To find the biaxial strain in the (001) plane at which NaAg4Br5 (C2/m) has a band gap of 2.07 eV, within 0.01 eV, a series of GFN1-xTB calculations was run in tblite. Only the settings 0, +0.8, +1.6 and +2.4 % were available for the runs.

The search begins at 0 %, with a result of 2.12 eV. The opening run sat at one end of the available settings, and the value it produced was too high. The remaining candidates all lie on one side, so +0.8 % comes next. Its result is 2.10 eV. Moving on in the same direction, the next run at +1.6 % yields 2.07 eV, as the previous step was not large enough. That value is close enough to the target of 2.07 eV, and no further runs are needed.